The search covers 11 crystals of four elements for an effective hole mass of 1.131 mₑ ± 0.060 mₑ. Each candidate is calculated separately with vdW-DF in SIESTA.

Earlier calculations provide the following band gaps for the candidates.

| candidate | structure | band gap (eV) |
|---|---|---|
| Mg6ZnCdO8 | C2/m | 2.6 |
| Li2TaNbO6 | R-3 | 2.6 |
| YScIn2N4 | Fmmm | 1.0 |
| MgCdSeS | P3m1 | 1.2 |
| Ti2GePbO6 | I4mm | 2.0 |
| Sc3AlGaN5 | Cm | 1.0 |
| Hf2SnPbO6 | Amm2 | 2.5 |
| Sc3AlInN5 | Cm | 1.3 |
| YSc3AlN5 | Cm | 0.5 |
| Li4GeS3O | Cmc2_1 | 1.6 |
| Na2LiAg2F5 | Imm2 | 1.1 |

Among crystals of four elements, a larger band gap has mostly gone with a larger effective hole mass in earlier results. The search uses this to choose candidates.

First run: Hf2SnPbO6, giving 0.641 mₑ. The result is below target. Next is Mg6ZnCdO8, with a larger band gap of 2.6 eV, giving 1.125 mₑ. This is close enough to 1.131 mₑ. The crystal sought has been found after two runs.